Finding the biaxial strain in the (100) plane that gives TiWO4 (Cmmm) a wanted volume per atom

Question: what biaxial strain in the (100) plane gives TiWO4 (Cmmm) a volume per atom of 10.716 Å³, within 0.010 Å³? Runs at several settings with PBEsol in the unnamed code answer it. Possible runs are restricted to the settings -1.5, -1, -0.5 and 0 %.

At −0.5 % the result is 10.629 Å³. Current value: too low. Because stretching a crystal usually gives it more volume, the search moves toward 0 %. Result: 10.716 Å³. This is within the tolerance, so the search stops here.